At what biaxial strain in the (0001) plane does ZnGeN2 (P3m1) reach a volume per atom of 11.95 Å³, within 0.02 Å³? To find out, I run calculations with PBEsol in GPAW 26.7.0. Runs are possible only at the following settings: 0, +0.75, +1.5 and +2.25 %.

The first run, at +1.5 %, gives 11.81 Å³. The value so far is too low. Since stretching a crystal usually gives it more volume, the next run moves to +2.25 %, which gives 11.94 Å³. This lies within the tolerance of the target, so the search ends here.